Determination of the strain along [010] under uniaxial stress that sets the volume per atom of TiPd (Pmma)

Target: a volume per atom of 15.695 Å³ for TiPd (Pmma), within 0.010 Å³. Variable: strain along [010] under uniaxial stress. Method: PET-MAD-S 1.6 in UPET 0.3.1. Runs are possible only at the following settings: 0, +1.5, +3 and +4.5 %.

Run 1 is made at 0 %. Result: 15.438 Å³.

The current value is too low. Since stretching a crystal usually gives it more volume, the next run moves to +1.5 %, which gives 15.540 Å³.

Continuing in the same direction, the next run is at +4.5 %. It gives 15.696 Å³.

That lies within the tolerance, so no further run is needed. Total: three runs.

By interpolation, the value would equal 15.695 Å³ exactly at about +4.48 %.

For reference, the runs described above are listed below in order of execution.

```
strain (%)  volume per atom (Å³)
0                         15.438
1.5                       15.540
4.5                       15.696
```